# A screen of crystals of the WC type for a chosen mean nearest-neighbour distance

Among 13 crystals of the WC type, we looked for one with a mean nearest-neighbour distance of 2.28 Å, within 0.03 Å. The mean nearest-neighbour distance was calculated with HSE06 in the unnamed code, candidate by candidate. The mean atomic mass was already known for every candidate. It is listed below.

```
candidate  mean atomic mass (u)
NbN                          53
TiC                          30
TaN                          97
HfTe                        153
AgPd                        107
TiSe                         63
MoC                          54
TaC                          96
NbC                          52
AlAg                         67
MoP                          63
NbAs                         84
VN                           32
```

We relied on a trend seen in crystals of the WC type. Where the mean atomic mass was higher, the mean nearest-neighbour distance was mostly larger too. The next candidate was picked on that basis.

TiC was calculated first. The mean nearest-neighbour distance was 2.20 Å. Below the target. A crystal with a higher mean atomic mass was needed. We took VN (32 u), which gave 2.04 Å. This time the rule of thumb failed. VN was further from the target. So mean atomic mass was not all that counted, and we continued. Since the result falls short of the target, TiSe follows, its mean atomic mass being higher at 63 u. The result is 2.58 Å. Fitting a straight line to the last two results gave a mean atomic mass of about 46 u. The next run was on NbC, with 52 u. The value was 2.26 Å. That result lay within the tolerance. This was the crystal looked for, found after four runs.